# Search over pressure for a target band gap in CdS (P6_3mc)

The target is a band gap of 1.11 eV ± 0.01 eV for CdS (P6_3mc). The pressure is varied, and each setting is evaluated with PBE in the unnamed plane-wave code. No settings other than 0, 1.5, 3 and 4.5 GPa are accessible in the calculations.

An initial calculation at 0 GPa resulted in 1.05 eV.

The first run was made at the extreme end of the available settings, and its result was too low. Only settings on one side therefore remain, and 1.5 GPa was taken next. It gave 1.11 eV. At 1.5 GPa, the result of 1.11 eV satisfies the target of 1.11 eV. In total, two runs were needed.